Here the task is to find which biaxial strain in the (111) plane gives CdTe (zinc blende) a density of 5.89 g/cm³, within 0.01 g/cm³, and PBEsol calculations in GPAW 26.7.0 do the work. Keep in mind, though, that runs are possible at 0, +1, +2 and +3 % and nowhere in between.

Beginning at +1 %, the result is 5.82 g/cm³.

What we have so far is too low. Physics helps here: stretching a crystal usually lowers its density. Following that, the next setting is 0 %, and it gives 5.89 g/cm³. That is close enough, and with two runs made the search is finished.